At which pressure does the minimum direct gap of SnO2 (Pa-3) reach 2.567 eV, within 0.030 eV? HSE06@PBE calculations in GPAW are used to find out. All structures were taken from an earlier relaxation with PBE. No settings other than 0, 2, 4, 6 and 8 GPa can be run.

At 0 GPa, the first calculation yields 2.173 eV.

At the end of the range, the first run fell short of the target. That leaves the settings on one side only. With 2 GPa, the result is 2.318 eV.

A straight line through the last two results puts the target near 5.4 GPa. We run the nearest available setting, 6 GPa, and get 2.577 eV.

This is within the tolerance, so the search ends after three runs.